**The density of crystals that contain tantalum and the search for a target value**

Here, 10 crystals that contain tantalum are candidates. One of them should have a density of 13.565 g/cm³, within 0.200 g/cm³. The candidates are calculated one by one with PET-MAD-S 1.6, using UPET 0.3.1.

The candidates are listed below, with their known mean atomic mass.

\begin{tabular}{lr}
\hline
candidate & mean atomic mass (u) \\
\hline
TaWMo3P5 (P3m1) & 81 \\
LuTaO4 (Pc) & 70 \\
HfTaC2 (P2/m) & 96 \\
TaC (P6\_3/mmc) & 96 \\
Sc2TaVO8 (I-4) & 37 \\
TaPb2SbO6 (Fm-3m) & 81 \\
TiTaMoSi6 (P2) & 55 \\
Ta2Nb3C5 (P-6m2) & 70 \\
TaO2F (P4/mmm) & 58 \\
TaAuPb2O6 (Fm-3m) & 89 \\
\hline
\end{tabular}

Among crystals that contain tantalum, a higher mean atomic mass has mostly been found together with a higher density. The choice of candidates is guided by this.

A first calculation is made for Sc2TaVO8. It gives 5.811 g/cm³. The value is too low. The next candidate, HfTaC2, has a higher mean atomic mass (96 u). For it, 13.599 g/cm³ is obtained. This crystal meets the requirement. The search is finished after two runs.